Calculations with HSEsol, performed in the unnamed code, are used to find the biaxial strain in the (0001) plane that brings the band gap of CdZnS2 (P3m1) to 2.199 eV within 0.010 eV. Prior to these calculations, all structures had been relaxed with PBE. Runs are possible at -4.5, -3, -1.5 and 0 % only, and no other settings were considered.

The first calculation, at -1.5 %, gives 2.166 eV. The result falls short of the target. The direction of change cannot be inferred from one run alone, so a second run is made at 0 %. It gives 2.204 eV. This is within the tolerance of the target, 2.199 eV, and the search was ended after two runs. The setting that would give exactly 2.199 eV is estimated by interpolation to be about -0.20 %.